### Determination of the share of Ga replaced by In that yields a prescribed maximum zone-centre vibration frequency in GaCuO2 (R-3m)

For GaCuO2 (R-3m), the share of Ga replaced by In giving a maximum zone-centre vibration frequency of 673 cm⁻¹ within 2 cm⁻¹ is searched for, using PET-OMAD-S as implemented in UPET 0.3.1. The settings considered here are restricted to 0, 33.3, 66.7 and 100 %.

At 0 %, a value of 696 cm⁻¹ is obtained.

Since the result at the outermost setting already exceeded the target, only settings on one side were left. The calculation was then repeated with 66.7 %, which gave 668 cm⁻¹.

The target is bracketed by 0 % and 66.7 %. At 33.3 %, which lies in between, 680 cm⁻¹ is obtained.

The search therefore ends without a suitable setting. Although 673 cm⁻¹ is bracketed by the results for 33.3 % and 66.7 %, neither is close enough. 66.7 % comes nearest, giving 668 cm⁻¹. By linear interpolation, the target would be reached at about 53 %.